Searching crystals that contain zinc for a given elastic constant C44

Here's a search through 10 crystals that contain zinc for an elastic constant C44 of 22 GPa (tolerance 2 GPa). Each elastic constant C44 is a SevenNet-0 calculation in SevenNet 0.13.0, done one candidate at a time. From earlier calculations we already know the formation energy of every candidate:

```
candidate	formation energy (eV/atom)
Zn2In2O5 (P6_3/mmc)	-1.48
ZnCd4Te4Se (R3m)	-0.50
CaZn2O3 (I4/mmm)	-1.84
MgZnO2 (P-4m2)	-2.06
ZnHg2S3 (P3m1)	-0.32
Ca3ZnSe4 (Pm-3m)	-1.57
ScZn2Al3O8 (R-3m)	-2.70
Zn5Te4Se (R3m)	-0.53
Zn2SeS (P3m1)	-0.75
CaZn5O6 (R3)	-1.69
```

What helps here is that, in earlier results for crystals that contain zinc, a higher formation energy has mostly come with a lower elastic constant C44. So the formation energy can guide which one to check.

Starting with CaZn2O3, the calculated elastic constant C44 is 48 GPa.

Since the result is above the target, I picked a crystal with a higher formation energy, Zn2SeS with -0.75 eV/atom, and got 22 GPa.

Zn2SeS meets the target with 22 GPa, against 22 GPa, after two runs.